### Step by step: setting the mean nearest-neighbour distance of TiO2 (P6_3/mmc) with the pressure

For TiO2 (P6_3/mmc), we want to find the pressure at which the mean nearest-neighbour distance comes to 1.8208 Å, within 0.0020 Å. We answer this with calculations using LAK in VASP. Only the following settings are open to us for calculations: 0, 2, 4, 6 and 8 GPa. Any answer must come from one of these.

The search starts at 2 GPa, where the result is 1.8087 Å.

At this point the result is too low. Here a basic fact helps us: pressure usually brings the atoms closer together. Following it, we choose 0 GPa for the next run and obtain 1.8205 Å. This is within the tolerance, so we stop. In total the search needed two runs.